We look for the biaxial strain in the (001) plane at which Si5Sn (P2_1/m) has an in-plane stress of -2.268 GPa (to within 0.300 GPa), using PET-MAD-S 1.6 in UPET 0.3.1. Runs can be performed at -2, -1, +1 and +2 %, but not at any intermediate setting.

A first run at -2 % gives -3.369 GPa. Because more stretching needs more tensile stress, a value that is too low points toward +1 %. That run gives 1.593 GPa. The last two runs suggest, on a straight line, a setting of about -1.3 %. We use -1 % and get -1.660 GPa. Between the neighbouring settings -2 % and -1 % the result passes through -2.268 GPa, yet neither run falls within the tolerance. Of the two, -1 % is closer, giving -1.660 GPa. Interpolating linearly, we expect the target at roughly -1.4 %.